Runs with PBEsol in SIESTA 5.4.2 are made on 12 crystals that contain lutetium, one candidate at a time, to find one with a band gap of 2.7 eV to within 0.2 eV. The geometries used here come from an earlier relaxation with r2SCAN. The mean atomic mass is available for all the candidates, as follows.

```
candidate     structure  mean atomic mass (u)
LuYAl2O6             R3                  41.4
LuNi2       cubic Laves                  97.5
LuTiSi2O7          C2/c                  35.5
LaLuGa2O6         I-42m                  54.9
LuScTa2O8            P2                  59.2
La2Lu2N3F3           Pm                  72.7
LuAlSi2O7          C2/c                  33.6
LuGaIn2O6         P-6m2                  57.0
LuInN2         I4_1/amd                  79.5
Lu2BiN           P4/nmm                 143.2
LuTa3O9            Pnma                  66.3
LuMgCuAs2          P3m1                  82.5
```

As a guide: in earlier results for crystals that contain lutetium, a higher mean atomic mass usually came with a smaller band gap.

We begin with LuAlSi2O7. Its band gap is calculated as 4.3 eV. Above target, hence a candidate with a higher mean atomic mass: LuScTa2O8, with 59.2 u, giving 4.0 eV. As the result is above the target, the next candidate should have a higher mean atomic mass. LuMgCuAs2, at 82.5 u, comes out at 0.3 eV. Linear estimate from the last two results: a mean atomic mass of about 67.4 u. The closest remaining candidate is LuTa3O9, at 66.3 u, which gives 2.7 eV. That is the one. Four runs in all.